Using MS2 in VASP 6.6.1, we calculate the density of 9 crystals of space group P6_3/mmc one by one until we find a value within 0.20 g/cm³ of 2.85 g/cm³.

The table below gives the known mean atomic mass of each candidate.

| candidate | mean atomic mass (u) |
|---|---|
| BaLiBi | 118 |
| K3Sb | 60 |
| ZnSn3 | 105 |
| BaLiAs | 73 |
| Ta2AlC | 100 |
| BaO | 77 |
| LaInPd2 | 117 |
| C | 12 |
| BaLiSb | 89 |

In earlier results for crystals of space group P6_3/mmc, candidates with a higher mean atomic mass mostly showed a higher density. That trend guides the selection here.

1. The calculation for BaO, our first candidate, returns 5.20 g/cm³.
2. Too high. We move to a crystal with a lower mean atomic mass, namely K3Sb (60 u), which gives 2.31 g/cm³.
3. According to a straight line through the two most recent results, the target corresponds to a mean atomic mass of about 63 u. The candidate closest to this value is BaLiAs, with 73 u, and it produces 4.51 g/cm³.

After three runs, the search stops here without a match. To meet the target of 2.85 g/cm³, the mean atomic mass would need to lie between 60 u and 73 u, and no untried candidate has a value in that window. The nearest we came was K3Sb, with 2.31 g/cm³.